Selection of a crystal with a chosen surface energy from films with (11-20) faces

This search runs through 13 films with (11-20) faces to find a surface energy of 2.77 J/m², allowing 0.10 J/m². Calculations with PET-OMat-S in UPET are done for one crystal at a time.

Earlier calculations give the mean nearest-neighbour distance for every candidate. The values are as follows.

```
candidate           crystal structure    film  mean nearest-neighbour distance (Å)
Al4CuRu(11-20)                   R-3m   8.2 Å                                 2.47
TiCrC2(11-20)                    R-3m   4.4 Å                                 1.99
SnPb4Te5(11-20)                  R-3m   4.5 Å                                 3.04
AlInSbP(11-20)                    R3m  10.7 Å                                 2.49
MgCdSeS(11-20)                   P3m1   6.3 Å                                 2.48
MgSiN2(11-20)                     R3m   4.6 Å                                 1.77
ZrSiC2(11-20)                     R3m   6.6 Å                                 1.93
MgBC(11-20)                     P-6m2   7.1 Å                                 1.86
FeCo2(11-20)                    P-6m2   6.1 Å                                 2.36
Cu3Ag2BrCl4(11-20)                R3m   7.9 Å                                 2.34
FeNi(11-20)                      R-3m   6.3 Å                                 2.42
SiC(11-20)                       P3m1   7.7 Å                                 1.74
NiSnAs2(11-20)                    R3m   6.0 Å                                 2.38
```

For films with (11-20) faces, earlier results indicate that the surface energy is mostly lower where the mean nearest-neighbour distance is larger. This serves as a guide.

1. The calculation for FeCo2(11-20), the first candidate, yields 2.41 J/m².
2. A value below the target calls for a smaller mean nearest-neighbour distance. The choice is TiCrC2(11-20), whose mean nearest-neighbour distance is 1.99 Å, and its result is 2.74 J/m².

The result matches the target of 2.77 J/m² within the tolerance. This crystal is the one looked for.